This search goes through 8 crystals of space group P-4m2 that contain tellurium one at a time, calculating the band gap with SCAN+rVV10 in VASP 6.6.1, until one reaches 0.28 eV within 0.03 eV.

Each candidate's mean atomic mass is already on hand and is given in the table below.

| candidate | mean atomic mass (u) |
|---|---|
| NaIn3Sb2Te2 | 108.27 |
| In3AuSb2Te2 | 130.02 |
| KIn3Sb2Te2 | 110.28 |
| LiIn3Sb2Te2 | 106.27 |
| Al3CuP2Te2 | 57.70 |
| Al3CuAs2Te2 | 68.69 |
| Cd2TeS | 96.12 |
| In3AgSb2Te2 | 118.88 |

For crystals of space group P-4m2 that contain tellurium, earlier data show a smaller band gap mostly accompanying a higher mean atomic mass. That trend informs which candidate comes next.

Starting with In3AgSb2Te2: 0.00 eV. Since that is too low, LiIn3Sb2Te2 is run next for its lower mean atomic mass (106.27 u). It gives 0.38 eV. Linear estimate from the last two results: a mean atomic mass of about 109.59 u. The closest remaining candidate is KIn3Sb2Te2, at 110.28 u, which gives 0.23 eV. Below target, hence a candidate with a lower mean atomic mass: NaIn3Sb2Te2, with 108.27 u, giving 0.29 eV. This crystal meets the target of 0.28 eV, so no further candidates need checking.